The aim is to find the pressure at which the minimum optical phonon frequency of Mg3ZnO4 (P4/mmm) reaches 149.2 cm⁻¹, within 0.4 cm⁻¹. Calculations with PBEsol in the unnamed code are used to answer this. Runs can be carried out at 0, 5, 10 and 20 GPa, and at no other settings.

Starting at 0 GPa, the calculation returns 143.3 cm⁻¹. Because the opening run at the extreme end of the range already produced a value below the target, the search could move in one direction only. At 10 GPa the result was 149.0 cm⁻¹. This lies within the tolerance, and the search ends.